This record covers a search among 11 crystals that contain antimony for a longitudinal speed of sound of 4.725 km/s within 0.070 km/s. The longitudinal speed of sound of each candidate was calculated individually, using GFN1-xTB in tblite 0.8.0. From earlier calculations, the volume per atom was available for every candidate:

```
candidate            volume per atom (Å³)
Al7SbAs2P4 (Cm)                     21.82
Ga6In2SbAsP6 (P1)                   23.84
Ga5InSbAs5 (P3m1)                   25.01
Ga5SbAs3P (R3m)                     24.65
Al2Ga4SbAs5 (P3m1)                  24.06
Al2Ga2SbP3 (Pm)                     22.92
Al4Ga2SbAs4P (C222)                 22.85
Ga3SbN4 (Pm)                        13.30
B5SbAs2P2 (R3m)                     13.29
AlGa3SbAs3 (R3m)                    24.59
Ga6SbAs2P3 (P3m1)                   24.00
```

The candidates were ordered using a trend found in earlier results for crystals that contain antimony: those with a larger volume per atom mostly had a lower longitudinal speed of sound. Ga5SbAs3P was calculated first. Its longitudinal speed of sound came out at 4.365 km/s. With the result too low, the search moved to a smaller volume per atom: Al2Ga2SbP3 (22.92 Å³), which gave 5.557 km/s. The last two results, joined by a straight line, indicated a volume per atom of roughly 24.13 Å³. The next candidate was Al2Ga4SbAs5 (24.06 Å³), giving 4.216 km/s. A straight-line estimate through the two latest results pointed to a volume per atom near 23.63 Å³. Among the candidates left, Ga6In2SbAsP6 (23.84 Å³) was closest. Its result was 4.993 km/s. To bring the value down, a larger volume per atom was needed. Ga6SbAs2P3, at 24.00 Å³, was calculated and returned 4.739 km/s. This crystal satisfied the criterion, and the search was closed.